**Following the lattice parameter c of Sr3HfTi2O9 (P4/mmm) as the pressure changes, up to the target value**

Here the task is to find which pressure gives Sr3HfTi2O9 (P4/mmm) a lattice parameter c of 11.735 Å, within 0.010 Å, and r2SCAN calculations in the unnamed plane-wave code do the work. Keep in mind, though, that runs are possible at 0, 4, 8, 12 and 16 GPa and nowhere in between.

Beginning at 16 GPa, the result is 11.598 Å. What we have so far is too low. Physics helps here: pressure usually shortens the lattice parameters. Following that, the next setting is 8 GPa, and it gives 11.731 Å. This lands close enough to 11.735 Å, so we are done after two runs.